### Finding the biaxial strain in the (100) plane that gives TiCu (P4/nmm) a chosen density

The question here is at which biaxial strain in the (100) plane the density of TiCu (P4/nmm) reaches 6.664 g/cm³, to within 0.005 g/cm³. We answer it with PBEsol calculations in VASP 6.6.1. Runs were not possible at arbitrary settings. We could use -1, -0.5, 0, +0.5 and +1 % and no others.

Our first calculation is at 0 %. The result is 6.690 g/cm³. The result so far is too high. Since stretching a crystal usually lowers its density, the next setting should lie on the side that corrects this, so we ran +1 %, which gave 6.639 g/cm³. Drawing a straight line through the last two results, we expect the target near +0.51 %. We take the closest setting we can, +0.5 %, and get 6.665 g/cm³. That is what we were looking for. The run at +0.5 % gives 6.665 g/cm³, and the search is finished after three runs.

All runs mentioned so far appear below, listed in the order they were made.

\begin{tabular}{lr}
\hline
strain (\%) & density (g/cm³) \\
\hline
0 & 6.690 \\
1 & 6.639 \\
0.5 & 6.665 \\
\hline
\end{tabular}